# Selecting from crystals of space group Immm by band gap

Problem: which of the 9 crystals of space group Immm has a band gap of 0.83 eV, to within 0.04 eV? The band gap is calculated with SCAN+rVV10 in VASP 6.6.1, one candidate at a time.

The mean atomic mass, already known for each candidate, is listed below.

| candidate | mean atomic mass (u) |
|---|---|
| HfPb3O8 | 77.3 |
| MgPb2S3 | 89.1 |
| MgCd2S3 | 57.6 |
| NiRh2 | 88.2 |
| Hf3PbO8 | 72.6 |
| Rh2Ru | 102.3 |
| PdRh2 | 104.1 |
| Rh2Ir | 132.7 |
| MgSn2S3 | 59.7 |

For crystals of space group Immm, earlier results show the band gap is mostly smaller where the mean atomic mass is higher. That points the way.

Starting with Rh2Ru, the calculated band gap is 0.00 eV.

The result is too low, so a crystal with a lower mean atomic mass comes next: Hf3PbO8, with a mean atomic mass of 72.6 u. It gives 1.84 eV.

A linear estimate from the last two results gives a mean atomic mass of roughly 88.9 u. The closest remaining candidate is MgPb2S3, at 89.1 u, which gives 0.81 eV.

We have found the crystal matching 0.83 eV, after three runs.